This search looks among 9 crystals that contain selenium for an effective electron mass of 0.094 mₑ within 0.020 mₑ. Candidates are taken one by one, and each is calculated with PBE in SIESTA.

The table below gives the minimum direct gap for each candidate, taken from earlier calculations.

```
candidate,minimum direct gap (eV)
Mg5SeS4 (R3m),2.625
Na3CaYSe4 (P-43m),2.784
Zn4CdSe5 (I-4m2),1.129
Cd6SeS5 (P3m1),0.800
HgPb3SeS3 (Pm),1.282
MgZnSe2 (Cm),1.852
Be3CdSe2S2 (P3m1),2.240
Na3CaBiSe4 (P-43m),1.943
Mg2Zn2Te3Se (Fmm2),1.525
```

Earlier results for crystals that contain selenium show that those with a larger minimum direct gap mostly have a larger effective electron mass, and we use this to guide the choice. We start with Be3CdSe2S2, which gives 0.325 mₑ. The result is too high. Going to a smaller minimum direct gap leads us to Mg2Zn2Te3Se (minimum direct gap 1.525 eV), with a result of 0.127 mₑ. We next take HgPb3SeS3, whose minimum direct gap of 1.282 eV is closest to the linear estimate of 1.406 eV from the last two results. It gives 0.487 mₑ. HgPb3SeS3 does not follow the rule of thumb, since its result lies further from the target. So the minimum direct gap is not all that counts, and the search continues. Since the result is above the target, the next candidate should have a smaller minimum direct gap. We choose Cd6SeS5 (0.800 eV), which gives 0.110 mₑ. This crystal meets the target within the tolerance, and no further candidates need to be checked.